Question: which of 11 crystals that contain arsenic reaches a volume per atom of 21.7 Å³, to within 0.5 Å³? Candidates are run one after another with r2SCAN in VASP 6.6.1. The candidates and their known values of mean atomic mass are listed below.

```
candidate,structure,mean atomic mass (u)
Ga4Sb3As,P3m1,89.9
InB3As4,Amm2,55.9
Ga2SbAs,R3m,84.0
Ga3AsP2,P3m1,57.7
Ga4SbAs3,I-42m,78.2
Ga2AsP,R3m,61.3
As3S,Cu3Au type,64.2
B6As,Pm-3m,20.0
Al4AsN3,P-43m,28.1
Si3As2,P-3m1,46.8
DyAs,rock salt,118.7
```

The choice is guided by earlier results for crystals that contain arsenic, where the volume per atom is mostly larger when the mean atomic mass is higher. Starting with DyAs, we get 24.7 Å³. The result is above the target, so the next candidate should have a lower mean atomic mass. Ga4Sb3As, with 89.9 u, comes out at 27.3 Å³. With Ga4Sb3As, the result moved away from the target instead of toward it. The mean atomic mass isn't all that counts, so we go on with the search. Since that is too high, we pick Ga2AsP, whose mean atomic mass is lower at 61.3 u. Its result is 21.5 Å³. That fits, so the search stops with this crystal.